Using PBEsol in Quantum ESPRESSO, we vary the biaxial strain in the (0001) plane for BaLiAs (P-6m2) until its minimum optical phonon frequency comes to 74 cm⁻¹, within 1 cm⁻¹. Runs are possible only at the following settings: -2.4, -1.2, 0, +1.2 and +2.4 %.

The first run, at 0 %, gives 78 cm⁻¹. The result lies too high. A single run shows no direction, so we add one at -1.2 %, giving 81 cm⁻¹. A linear estimate from the last two runs puts the target near +1.6 %. We run at +1.2 %, the closest setting available, and get 75 cm⁻¹. That is close enough to the target of 74 cm⁻¹, and the search stops.